This section determines the biaxial strain in the (001) plane for which Mn4ZnO8 (C2/m) has a volume per atom of 11.99 Å³, with a tolerance of 0.01 Å³. The calculations were done with the chgnet package at the CHGNet 0.3.0 level. Runs are limited to 0, +0.8, +1.6 and +2.4 %.

Run 1 at 0 % gives 11.90 Å³. The last value is too low. Because stretching a crystal usually gives it more volume, the search moves to +1.6 %. The result there is 12.10 Å³. A straight line through the last two points meets the target at about +0.72 %, so the next run is at +0.8 %, the nearest available setting. It gives 11.99 Å³. This meets the target of 11.99 Å³ within the tolerance, and the search stops here.

The runs described above are listed below in the order in which they were performed.

```
strain (%)  volume per atom (Å³)
0                          11.90
1.6                        12.10
0.8                        11.99
```